Among 14 crystals of space group P6_3mc, one with a minimum optical phonon frequency of 25.9 cm⁻¹, within 1.0 cm⁻¹, is to be found. Candidates are calculated one at a time with Stillinger-Weber in LAMMPS.

The candidates and their volume per atom, taken from earlier calculations:

```
candidate,volume per atom (Å³)
Cd4HgSe5,27.77
HgTe,33.70
Cd4HgS5,24.89
Zn2TeS,24.28
ZnHgS2,22.32
Zn2SeS,21.42
ZnCdSe2,25.08
Zn3Te2Se,26.48
Zn3HgTe4,29.62
Hg2SeS,26.57
Hg3TeSe2,29.92
Cd2SeS,26.23
ZnHgSe2,25.27
HgZnTe2,30.88
```

Previous results for crystals of space group P6_3mc indicate that a larger volume per atom mostly comes with a lower minimum optical phonon frequency. Candidates were chosen with this in mind.

1. ZnCdSe2 is calculated first. Its minimum optical phonon frequency comes out as 43.9 cm⁻¹.
2. Above target, so the next candidate has a larger volume per atom: Zn3HgTe4 at 29.62 Å³, giving 46.4 cm⁻¹.
3. The rule of thumb fails for Zn3HgTe4: its result lies further from the target. The volume per atom therefore does not decide alone. More candidates follow. To bring the result down, HgTe is calculated next, with a larger volume per atom of 33.70 Å³. It gives 26.1 cm⁻¹.

This crystal matches the target, so the search is stopped. Total: three runs.